# Finding the biaxial strain in the (0001) plane that gives TaN (WC type) a target mean nearest-neighbour distance

This page tracks a search for the biaxial strain in the (0001) plane that brings the mean nearest-neighbour distance of TaN (WC type) to 2.237 Å within 0.001 Å, with each run done in VASP 6.6.1 at the LAK level. Runs are only possible at the following settings: -3, -2, -1 and 0 %.

Starting from 0 %, the result is 2.247 Å. Our current value is too high. Physics points the way here: stretching a crystal usually moves its atoms apart. Following that, we moved to -2 % and obtained 2.227 Å.

The linear estimate from the last two runs is about -1.0 %. The closest setting we can use is -1 %, which yields 2.237 Å. That is close enough to the target of 2.237 Å, and no further runs are needed.